The task is to find the biaxial strain in its plane that brings the mean nearest-neighbour distance of W2Se3S (single layer) to 2.5369 Å, within 0.0007 Å. Calculations with PBE in SIESTA answer it. At present the workflow accepts just the settings -0.5, 0, +0.5 and +1 %.

Our first run uses 0 % and returns 2.5410 Å. The current value is too high, and stretching a crystal usually moves its atoms apart. The next run therefore uses -0.5 % and returns 2.5368 Å.

The value is close enough to 2.5369 Å, so no further runs follow. If we interpolate between the runs, exactly 2.5369 Å falls at about -0.488 %.